At which biaxial strain in the (100) plane does the mean nearest-neighbour distance of Zr3HfC2N2 (Cm) reach 2.285 Å, to within 0.002 Å? Calculations with PET-MAD-S 1.6 in UPET 0.3.1 answer this. The available settings are -1.5, -0.75, 0, +0.75 and +1.5 %, and no others.

At 0 %, the first calculation gives 2.301 Å. The value so far is too high. Since stretching a crystal usually moves its atoms apart, the next setting is −0.75 %, on the side this points to. It gives 2.293 Å.

The last two runs, joined by a straight line, point to about −1.50 %. The run is made at −1.5 %, the nearest setting, and gives 2.285 Å. The run at −1.5 % gives 2.285 Å, which meets the target of 2.285 Å.

Summary of every run, earliest first.

| strain (%) | mean nearest-neighbour distance (Å) |
|---|---|
| 0 | 2.301 |
| −0.75 | 2.293 |
| −1.5 | 2.285 |